**Finding the pressure at which TaMoC2 (R-3m) reaches a target lattice parameter c**

Calculations with PET-MAD-S 1.6 in UPET are used to find the pressure at which the lattice parameter c of TaMoC2 (R-3m) equals 15.01 Å to within 0.01 Å. Within this work, runs are possible at 0, 3, 6 and 9 GPa and at no other settings.

A first run is made at 0 GPa and gives 15.12 Å. It is known that pressure usually shortens the lattice parameters. With the present value too high, the next run therefore uses 3 GPa, which yields 15.06 Å. Linear estimation from the last two runs gives about 5.5 GPa. Of the available settings, 6 GPa lies nearest, and it yields 15.01 Å. Since this result is close enough to the target of 15.01 Å, the search ends.